This search covers 10 crystals that contain tantalum. The target is a volume per atom of 16.117 Å³, within 0.300 Å³, calculated with PBEsol in the unnamed plane-wave code for one candidate at a time.

The table below gives the known mean atomic mass of every candidate.

| candidate | structure | mean atomic mass (u) |
|---|---|---|
| LaTaSn2O6 | Pmm2 | 65.3 |
| Li7TaO6 | R3 | 23.3 |
| TaV2N3 | R32 | 54.1 |
| ZrTaCo4Si4 | Cmmm | 62.0 |
| KTaO3 | R-3 | 53.6 |
| TiTaW2 | Cmm2 | 149.1 |
| Ta5VC6 | P-3m1 | 85.6 |
| TiTaAl3Co6Ni | Pmm2 | 60.2 |
| TaMoCS | P3m1 | 80.2 |
| TaWMo | Fmm2 | 153.6 |

Earlier results for crystals that contain tantalum show that those with a higher mean atomic mass mostly have a larger volume per atom. This guides the choice of candidates.

For the first candidate, TaV2N3, the volume per atom is found to be 9.187 Å³. As the value is below the target, TaWMo is tried next, having a higher mean atomic mass (153.6 u). It yields 16.109 Å³. This crystal fulfils the requirement. No further candidates are examined.